### Screening crystals of space group Pm for a crystal with a given band gap

To find a crystal among 9 crystals of space group Pm whose band gap is 2.13 eV, within 0.10 eV, we run revPBE calculations in GPAW for one candidate at a time. These calculations start from structures previously relaxed with PBEsol. For each candidate, the mean atomic mass is known in advance, as listed here.

```
candidate   mean atomic mass (u)
BaCaTi2O6                     37
ScAl2GaO6                     26
In3BN4                        51
Ti2NiPdSi4                    47
BaCaHf2O6                     63
Hf3NiSi4                      88
BaSrTi2O6                     42
Ge2SeSO6                      35
BaCaZr2O6                     46
```

In earlier results for crystals of space group Pm, the mean atomic mass and the band gap mostly move in opposite directions, those with a higher mean atomic mass having a smaller band gap. We follow this trend in choosing. Starting with Ti2NiPdSi4, we obtain 0.00 eV. The result is too low. Following the rule of thumb, we pick ScAl2GaO6, which has a lower mean atomic mass of 26 u, and obtain 3.56 eV. The last two results, taken along a straight line, point to a mean atomic mass of about 34 u. Among those left, Ge2SeSO6 with 35 u is nearest, and it gives 2.72 eV. From a linear estimate based on the last two candidates, a mean atomic mass of about 41 u should meet the target. The nearest remaining crystal is BaSrTi2O6, with 42 u, and its result is 2.08 eV. It matches the target of 2.13 eV, and the search stops with this crystal.